This entry tracks a search over biaxial strain in the (110) plane for Y3Si6N11 (P4bm). The target is a mean nearest-neighbour distance of 1.8001 Å within 0.0006 Å, and each run uses PET-MAD-S 1.6 in UPET. Available settings for the runs: -2.25, -1.5, -0.75 and 0 %, and no others.

A first run is made at 0 % and gives 1.8114 Å. With the value too high and the fact that stretching a crystal usually moves its atoms apart, -0.75 % is the next setting to run. It yields 1.8073 Å. The target should fall at about -2.07 %, going by a straight line through the last two runs. -2.25 % is the nearest available choice and gives 1.8002 Å. Close enough to 1.8001 Å. Done after three runs.